## Picking out one of the films with (110) faces by its ionisation energy

Suppose we want a crystal with an ionisation energy of 6.295 eV, give or take 0.060 eV, among 9 films with (110) faces. We calculate the ionisation energy of the candidates one by one with r2SCAN+rVV10, using VASP 6.6.1. Keep in mind that a different method, r2SCAN, was used to relax the crystal structures before these calculations were done. Before starting, it helps to look at the band gap of the candidates, which earlier calculations have already provided.

```json
[
  {"candidate": "PbSe(110)", "crystal structure": "rock salt", "film": "11.0 Å", "band gap (eV)": 0.265},
  {"candidate": "HgS(110)", "crystal structure": "zinc blende", "film": "8.3 Å", "band gap (eV)": 0.977},
  {"candidate": "ZrSiO4(110)", "crystal structure": "I4_1/amd", "film": "9.4 Å", "band gap (eV)": 4.708},
  {"candidate": "HgSe(110)", "crystal structure": "zinc blende", "film": "13.0 Å", "band gap (eV)": 0.498},
  {"candidate": "MgSiAs2(110)", "crystal structure": "I-42d", "film": "6.3 Å", "band gap (eV)": 0.595},
  {"candidate": "GaInS3(110)", "crystal structure": "C2/m", "film": "11.0 Å", "band gap (eV)": 0.479},
  {"candidate": "PbTe(110)", "crystal structure": "rock salt", "film": "13.7 Å", "band gap (eV)": 1.070},
  {"candidate": "BP(110)", "crystal structure": "zinc blende", "film": "9.6 Å", "band gap (eV)": 0.728},
  {"candidate": "ZnS(110)", "crystal structure": "zinc blende", "film": "7.6 Å", "band gap (eV)": 2.975}
]
```

A useful guide here comes from earlier results for films with (110) faces. In these, a larger band gap is mostly found together with a higher ionisation energy, and we chose candidates accordingly. First we calculate ZrSiO4(110), which gives 8.153 eV. We need to bring the value down, so the next crystal should have a smaller band gap. We pick ZnS(110) (2.975 eV) and get 6.332 eV. This crystal is therefore the one we set out to find, with 6.295 eV as the target, and no further candidates needed checking.